Search among 15 crystals that contain sulfur for a volume per atom of 28.178 Å³, within 0.400 Å³. Each volume per atom is calculated separately, with r2SCAN in VASP. The mean atomic mass is known for all of them. It is listed below.

| candidate | mean atomic mass (u) |
|---|---|
| AlGaTeS2 (P4_3) | 57.7 |
| Li4Se3S (P3m1) | 37.1 |
| Ga2SeS2 (Imm2) | 56.5 |
| BiSI (Pnma) | 122.6 |
| ScMnS2 (P4/mmm) | 41.0 |
| MgZn3SeS3 (P3m1) | 49.4 |
| BeAg2PbS4 (I-42m) | 70.0 |
| Li4Nb4SO7 (Cm) | 34.0 |
| In2Ag2TeS3 (C2) | 83.6 |
| CsLiSO (P3m1) | 47.0 |
| Ba3HfSn2S9 (Cmmm) | 74.4 |
| Ga4TeSeS2 (Ama2) | 68.7 |
| Zn2Cd2TeSeS2 (Pm) | 78.3 |
| GeS (NiAs type) | 52.3 |
| Mg2SeS (P4/mmm) | 39.9 |

For crystals that contain sulfur, a higher mean atomic mass mostly goes with a larger volume per atom. We use this to pick the next candidate.

Start with Li4Nb4SO7. Result: 10.377 Å³.

The last result is too low. So a crystal with a higher mean atomic mass is next: BiSI, with 122.6 u. It gives 32.757 Å³.

The last result is too high. So a crystal with a lower mean atomic mass is next: In2Ag2TeS3, with 83.6 u. It gives 26.669 Å³.

After three runs, no crystal was found. The wanted crystal should have a mean atomic mass from 83.6 u to 122.6 u. This follows from the results and from the rule that guided the search. None of the remaining candidates falls in that window. The nearest value came from In2Ag2TeS3: 26.669 Å³.